**Matching a target maximum zone-centre phonon frequency without LO shift within a set of crystals of space group Fm-3m**

The task: find, among 11 crystals of space group Fm-3m, one with a maximum zone-centre phonon frequency without LO shift of 242.2 cm⁻¹, to within 20.0 cm⁻¹. Each candidate is calculated separately with PBEsol in VASP 6.6.1.

From earlier calculations, the mean nearest-neighbour distance of each candidate is known:

| candidate | mean nearest-neighbour distance (Å) |
|---|---|
| LuTaGe2O6 | 2.1580 |
| HgPb2TeO6 | 2.1614 |
| TiSnPb2O6 | 2.1354 |
| Mg2Sc6O | 2.4255 |
| Na2PtCl6 | 2.5396 |
| AlNi3 | 2.4233 |
| Ba2SnPbO6 | 2.2483 |
| Cs2NaBiF6 | 2.4607 |
| Ag2SnBr6 | 2.7979 |
| Li6Br3N | 2.2096 |
| BaSrTi2O6 | 2.1345 |

We use a trend from earlier results. In crystals of space group Fm-3m, the maximum zone-centre phonon frequency without LO shift is mostly lower when the mean nearest-neighbour distance is larger. First candidate: HgPb2TeO6. Result: 721.6 cm⁻¹. This is too high. So the next crystal should have a larger mean nearest-neighbour distance. We take Na2PtCl6, with mean nearest-neighbour distance 2.5396 Å. It gives 360.3 cm⁻¹. Too high. We move to a larger mean nearest-neighbour distance and pick Ag2SnBr6, whose mean nearest-neighbour distance is 2.7979 Å. This gives 229.9 cm⁻¹. This is the crystal we wanted. It took three runs.